# Screening of crystals that contain scandium for a target Debye temperature

Calculations with SevenNet-l3i5 in SevenNet 0.13.0 are used to find, among 13 crystals that contain scandium, one with a Debye temperature of 153.8 K within 10.0 K. Each calculation treats a single candidate. The following table lists the candidates together with their volume per atom, taken from earlier calculations.

| candidate | structure | volume per atom (Å³) |
|---|---|---|
| ScTaInC | P3m1 | 16.818 |
| Ba2ScTaO6 | P4/mmm | 14.465 |
| Sc3AgAs2Se2 | P-4m2 | 28.724 |
| YSc2N3 | P2/m | 12.696 |
| ScInSiGeO7 | C2 | 12.639 |
| Sc4S3O3 | R32 | 16.067 |
| ScIn2Cu3O6 | C2/m | 13.809 |
| YSc2InN4 | I-4m2 | 12.812 |
| YSc2In2N5 | P1 | 12.848 |
| ScAlP2 | P4/mmm | 17.642 |
| ScZrTaO6 | P4_2nm | 12.537 |
| Y2Sc2GaN5 | R3m | 12.495 |
| YScN2 | P4/mmm | 13.325 |

Earlier results for crystals that contain scandium show that those with a larger volume per atom mostly have a lower Debye temperature. This guides the choice of the next candidate.

For ScAlP2, the first candidate, the calculation gives 414.8 K. Being above the target, the result points to a crystal with a larger volume per atom. For Sc3AgAs2Se2, with 28.724 Å³, the calculation gives 157.9 K. The crystal thus meets the target of 153.8 K, and no further candidate is examined.